We want the band gap of In8TeSe6S (R3m) at 0.853 eV, within 0.030 eV, and need the biaxial strain in the (0001) plane that gets us there. Method: PBE+D3, program: VASP. The crystal structures were relaxed beforehand with PBE+D3(BJ). The available settings are limited to -3, -2, -1 and 0 %, and the answer must be sought among these.

At 0 % the first run comes out at 0.325 eV. Since the first run already used an extreme setting and its value was too low, the search can only move one way. −2 % is next and gives 0.675 eV. Drawing a straight line through the last two points puts the target near −3.0 %. So next is −3 %: 0.851 eV. Close enough to 0.853 eV, so we're done.